The aim was to find the pressure that brings the lattice parameter c of Cu6Pt (R-3m) to 43.6884 Å, within 0.0500 Å. I calculated it with MEAM in LAMMPS. My runs can be set up at 0, 2.5, 5 and 10 GPa and nowhere else.

The first run, at 0 GPa, gives 44.7230 Å. The current value is too high. From physics, pressure usually shortens the lattice parameters. The next setting is therefore 2.5 GPa, and there the value is 44.4316 Å. Taking the last two runs and joining them by a straight line gives about 8.9 GPa for the target. Running 10 GPa, the closest available, gives 43.6934 Å. I accepted this value, since it lies within the tolerance, and made no further runs.